Which biaxial strain in the (001) plane brings the volume per atom of Lu2NbAlO7 (Cm) to 14.016 Å³, within 0.020 Å³? Calculations with PBEsol in VASP can answer this. The available settings are limited to -0.8, 0, +0.8 and +1.6 %, so the answer has to be taken from among these.

At +1.6 %, the calculation gives 14.279 Å³. At this point the result is too high. It is known that stretching a crystal usually gives it more volume, so the search moves to +0.8 %. This gives 14.181 Å³. Linearly, the target would be reached at about -0.55 %. The nearest setting available is -0.8 %, and it yields 13.979 Å³. Since the target is bracketed by -0.8 % and +0.8 %, I tried 0 %, which lies between them, and obtained 14.079 Å³. Neither -0.8 % nor 0 % gives a result within the tolerance, although the target of 14.016 Å³ lies between their results and the two are neighbouring settings. The search therefore ends with no match. The better of the two is -0.8 %, at 13.979 Å³, and a straight line between the results would meet the target near -0.50 %.

For reference, the table below lists all runs described above, in the order in which they were made.

| strain (%) | volume per atom (Å³) |
|---|---|
| 1.6 | 14.279 |
| 0.8 | 14.181 |
| -0.8 | 13.979 |
| 0 | 14.079 |